Search among films that contain cadmium by electron affinity

Among 11 films that contain cadmium, the aim is an electron affinity of 3.75 eV within 0.05 eV. Candidates are calculated one after another with PBEsol in GPAW 26.7.0.

For each candidate, earlier calculations provide the band gap:

\begin{tabular}{lrrr}
\hline
candidate & crystal structure & film & band gap (eV) \\
\hline
ZnCdTe2(11-20) & P3m1 & 4.4 Å & 2.5 \\
CdSnO3(001) & Pnma & 11.0 Å & 0.8 \\
Zn2CdS3(110) & Cmc2\_1 & 17.5 Å & 2.0 \\
HgCdTe2(11-20) & P3m1 & 4.6 Å & 1.9 \\
Cd2TeSe(11-20) & P3m1 & 8.9 Å & 1.5 \\
MgCdS2(11-20) & P3m1 & 4.1 Å & 2.9 \\
CaCdAsBr(11-20) & P-6m2 & 4.8 Å & 2.0 \\
CaCdF4(100) & C2/m & 18.7 Å & 4.3 \\
Cd3Te2Se(010) & Imm2 & 20.2 Å & 0.9 \\
CdPbS2(10-10) & R-3m & 3.5 Å & 0.6 \\
CaCd2As2(11-20) & P-3m1 & 6.6 Å & 0.2 \\
\hline
\end{tabular}

Earlier results for films that contain cadmium show that those with a larger band gap mostly have a smaller electron affinity. This guides the choice of candidates. The search begins with CaCd2As2(11-20), which gives 4.18 eV. For CdSnO3(001), chosen for its larger band gap of 0.8 eV after a result that was too high, the calculation gives 5.91 eV. Contrary to the rule of thumb, the result for CdSnO3(001) is further from the target. The band gap alone does not settle the matter, and the search proceeds. With the value above the target, CaCdF4(100) is tried next for its larger band gap of 4.3 eV. The result is 3.74 eV. Since the result falls within the tolerance of the target, this crystal is the answer and the search ends.